Fermi velocity of LiAl2Ni (Heusler) as a function of pressure

Using Quantum ESPRESSO with PBE, we search for the pressure that brings the Fermi velocity of LiAl2Ni (Heusler) to 9.363 ×10⁵ m/s within 0.007 ×10⁵ m/s. The accessible settings are restricted to 0, 2, 4 and 8 GPa.

The first run, at 0 GPa, gives 9.283 ×10⁵ m/s. An end setting was tried first, and its result fell below the target. Settings on one side are left, so 4 GPa is run next, yielding 9.361 ×10⁵ m/s. This meets the target of 9.363 ×10⁵ m/s within tolerance, ending the search after two runs.